### Searching films that contain magnesium for a chosen surface energy

Among 15 films that contain magnesium, which one has a surface energy of 1.02 J/m² (within 0.09 J/m²)? We compute candidates singly with MACE-MPA-0+D3(BJ) in MACE 0.3.16. Earlier calculations give the mean nearest-neighbour distance of each candidate, as the following table lists.

| candidate | crystal structure | film | mean nearest-neighbour distance (Å) |
|---|---|---|---|
| Mg3ZnO4(11-20) | R-3m | 7.5 Å | 2.0523 |
| MgGeN2(100) | Pna2_1 | 5.5 Å | 1.8483 |
| LiMgN(001) | Pnma | 7.5 Å | 2.0066 |
| MgSnO3(11-20) | R-3 | 7.9 Å | 2.0153 |
| MgZnSeS(11-20) | P3m1 | 8.1 Å | 2.3699 |
| MgSnO2(100) | P4/nmm | 7.8 Å | 2.0341 |
| MgZn5O6(10-10) | P31m | 14.6 Å | 1.9598 |
| Mg5CdO6(100) | C2/m | 4.6 Å | 2.0773 |
| MgBi2O6(100) | P4_2/mnm | 7.3 Å | 2.0790 |
| MgS(001) | rock salt | 13.1 Å | 2.5384 |
| Mg4ZnO5(100) | C2/m | 8.6 Å | 1.9875 |
| Mg3Se2S(11-20) | P3m1 | 8.3 Å | 2.4564 |
| ScAlMgO4(11-20) | R3m | 8.1 Å | 1.9049 |
| MgCdSe2(11-20) | R3m | 8.5 Å | 2.5547 |
| MgZnPI(11-20) | P3m1 | 4.3 Å | 2.3755 |

For films that contain magnesium, earlier results link a larger mean nearest-neighbour distance mostly to a lower surface energy. We pick candidates with this in mind. A first calculation for MgGeN2(100) yields 1.99 J/m². Too high, so we turn to a larger mean nearest-neighbour distance and pick MgBi2O6(100) (2.0790 Å). The result is 1.01 J/m². This meets the target 1.02 J/m², so this crystal is the one we look for. The search ends after two runs.